For Si2GeO6 (C222), the biaxial strain in the (100) plane is sought at which the mean nearest-neighbour distance equals 1.6278 Å to within 0.0004 Å. The calculations use PBEsol in VASP 6.6.1. Runs can be carried out at the following settings only: -1, 0, +1 and +2 %.

The initial run at 0 % gives a value of 1.6304 Å.

It is known that stretching a crystal usually moves its atoms apart. With the current value too high, this points to -1 % as the next setting, which gives 1.6278 Å.

This is within the tolerance, and the search ends here.